The shear strain between [110] and [001] is sought at which InP (zinc blende) has a minimum direct gap of 0.41 eV, with a tolerance of 0.01 eV. Calculations with WC in Elk decide the question. All calculations use structures previously relaxed with r2SCAN. Only the settings 0, +1.2, +2.4 and +3.6 % can be computed.

Run 1: at 0 %, result 0.45 eV. An extreme setting was used first and gave a value above the target. The search is thus confined to the settings on the opposite side, of which +2.4 % is taken next. It yields 0.37 eV. A straight line through the two most recent runs puts the target at roughly +1.2 %. The next run uses +1.2 %, the closest possible setting, and yields 0.41 eV. The tolerance is met, and no further runs are needed. The search took three runs.